TaVWN3 (Amm2): mean nearest-neighbour distance controlled by strain along [001] under uniaxial stress

We sought the strain along [001] under uniaxial stress at which the mean nearest-neighbour distance of TaVWN3 (Amm2) reaches 2.152 Å within 0.002 Å, using r2SCAN calculations in VASP. Calculations are available only at the following settings: -2.4, -1.2, 0, +1.2 and +2.4 %.

The search started at -1.2 % with a result of 2.142 Å. Because stretching a crystal usually moves its atoms apart, a value that is too low indicates on which side the target lies. The next run was therefore made at 0 % and yielded 2.151 Å. The result is within the tolerance, so no further runs were required.